### Finding the right strain along [110] under uniaxial stress for a target mean nearest-neighbour distance in Sr2ZrTiO6 (I4/m)

At which strain along [110] under uniaxial stress does the mean nearest-neighbour distance of Sr2ZrTiO6 (I4/m) come to 2.085 Å, within 0.001 Å? I tried to answer this with PBEsol calculations in VASP 6.6.1. The settings available to me were limited to -2.25, -1.5, -0.75 and 0 %.

The first calculation, at 0 %, comes out at 2.099 Å.

So far the value was too high. It is well established that stretching a crystal usually moves its atoms apart, so the next setting to try was -0.75 %, and it gave 2.095 Å.

Drawing a straight line through the last two results, I expect the target near -2.63 %. I ran the closest available setting, -2.25 %, and got 2.085 Å.

That is close enough to the target of 2.085 Å, so the search ends after three runs.